The task is to find, among 14 crystals that contain lead, one whose minimum direct gap equals 0.43 eV to within 0.10 eV. Candidates are calculated one after another with PBEsol, using FLEUR. The crystal structures used here had previously been relaxed with r2SCAN.

The mean atomic mass is already known for each candidate and is listed in the following table.

| candidate | mean atomic mass (u) |
|---|---|
| Pb4TeSe2S (C2/m) | 143.3 |
| CsPbIBr2 (P4/mmm) | 125.4 |
| HfTiPb2O6 (Fm-3m) | 73.7 |
| CsPbBr2Cl (P4/mmm) | 107.1 |
| Cs2PbCl6 (Fm-3m) | 76.2 |
| BaSn2PbO6 (Amm2) | 67.8 |
| PbTiO3 (cubic perovskite) | 60.6 |
| PbZrO3 (Pnma) | 69.3 |
| TlPbI3 (cubic perovskite) | 158.5 |
| Ba2HfPbO6 (P4/mmm) | 75.6 |
| Pb4TeSe3 (Cmmm) | 149.2 |
| CaZr2PbO6 (I-42m) | 52.6 |
| Pb5Te4Se (I4/mmm) | 162.5 |
| GeSn4PbTe6 (C2/m) | 126.7 |

The choice of candidates is guided by a trend seen in earlier results for crystals that contain lead, in which a higher mean atomic mass is mostly accompanied by a smaller minimum direct gap.

Calculated first, CsPbIBr2 has a minimum direct gap of 1.37 eV. With the value above the target, Pb5Te4Se is chosen for its higher mean atomic mass of 162.5 u. Its result is 0.49 eV. This is the crystal the search was meant to find, and it took two runs to reach it.